Mean nearest-neighbour distance of CdSeO3 (Pnma) as a function of biaxial strain in the (010) plane

This section determines, by PBEsol calculations in VASP, the biaxial strain in the (010) plane for which the mean nearest-neighbour distance of CdSeO3 (Pnma) is 1.8431 Å, within 0.0004 Å. Results may be obtained at 0, +0.8, +1.6 and +2.4 %, but not at intermediate or other settings.

The initial run is made at +0.8 % and gives 1.8459 Å. At this stage the result was too high. It is known that stretching a crystal usually moves its atoms apart. Accordingly, the search moved to 0 %, where the calculated value was 1.8431 Å. As this is within the tolerance of the target value, no further runs were made. The search required two runs.